Picking a crystal by its shear modulus from crystals of the CdI2 type

Which of 11 crystals of the CdI2 type has a shear modulus of 28 GPa, within 1 GPa? I calculate the shear modulus with PBE+D3(BJ) in GPAW 26.7.0, one candidate at a time. Before starting, I list the mean nearest-neighbour distance of the candidates, which earlier calculations have already provided.

```
candidate,mean nearest-neighbour distance (Å)
VBr2,2.622
HfS2,2.541
SnSe2,2.727
WS2,2.421
NbS2,2.467
TiS2,2.410
VI2,2.818
BaCl2,3.079
HfTe2,2.869
ZrS2,2.554
SnS2,2.580
```

Among crystals of the CdI2 type, earlier results show that a larger mean nearest-neighbour distance mostly comes with a lower shear modulus. So I use the mean nearest-neighbour distance to decide which candidate to try.

Starting with VBr2, I find 14 GPa.

Too low. The next candidate should have a smaller mean nearest-neighbour distance, so I pick WS2 (2.421 Å), which gives 41 GPa.

A straight line through the last two results puts the target at a mean nearest-neighbour distance of about 2.518 Å. Of the candidates left, HfS2 comes nearest (2.541 Å), and it gives 29 GPa.

It matches the target of 28 GPa within the tolerance, so this is the crystal I was looking for.